Suppose we need the minimum direct gap of CdSe (wurtzite) to be 1.46 eV, to within 0.01 eV. At which shear strain between [11-20] and [0001] does that happen? Calculations with HSE06 in the unnamed code can tell us. Before you choose, check which settings are available. The calculations exist only for 0, +2.25, +4.5 and +6.75 %.

The first calculation, at 0 %, gives 1.53 eV.

With the first run at the end of the range and its value too high, the settings on one side are all that is left. The run with +2.25 % gives 1.50 eV.

Using a straight line through the two latest results, the estimate is about +5.2 %. The closest setting we can use is +4.5 %, and it yields 1.46 eV.

That is within the tolerance of the target, so the search is finished.